For CaS (rock salt), runs with PBEsol in Quantum ESPRESSO were used to locate the pressure that gives a longitudinal speed of sound of 6.755 km/s ± 0.020 km/s. Results exist for the settings 0, 1, 2 and 4 GPa only. Intermediate settings were not computed.

A first calculation at 0 GPa gives 6.632 km/s. A value that is too low at the outermost setting leaves only one direction open. This was the outcome of the first run, and the search continued with 1 GPa, which gave 6.747 km/s. The result is close enough to 6.755 km/s, so no further runs are needed. The search took two runs.